To identify which of 11 crystals that contain oxygen reaches a shear modulus of 53.4 GPa, within 3.0 GPa, the candidates are calculated in turn with PBE in GPAW.

For each candidate, the volume per atom from earlier calculations is shown in the table.

```
candidate	structure	volume per atom (Å³)
BaO2	I4/mmm	17.2
BaTaO3	cubic perovskite	14.1
Sr2MgWO6	Fm-3m	12.8
SrTi2PbO6	Pmm2	13.9
CaV2O6	Fm-3m	11.7
WO3	ReO3 type	14.0
SiO2	P4_12_12	15.2
BaNbO3	cubic perovskite	14.0
PbTiO3	P4mm	14.1
TiGeO4	Cmmm	10.3
BaSrMgWO6	F-43m	13.3
```

The choice is guided by earlier results for crystals that contain oxygen, in which those with a larger volume per atom mostly have a lower shear modulus.

For SrTi2PbO6, taken first, the shear modulus is found to be 38.5 GPa. Too low a value is obtained, so the search moves to a smaller volume per atom. For Sr2MgWO6, with 12.8 Å³, the result is 81.9 GPa. From a linear estimate through the last two results, the target corresponds to a volume per atom of about 13.5 Å³. The closest remaining candidate is BaSrMgWO6, with 13.3 Å³, which yields 76.7 GPa. The search was stopped after three runs. A volume per atom between 13.3 Å³ and 13.9 Å³ is indicated for the wanted crystal, but none of the remaining candidates lies in that interval. The nearest value, 38.5 GPa, was found for SrTi2PbO6.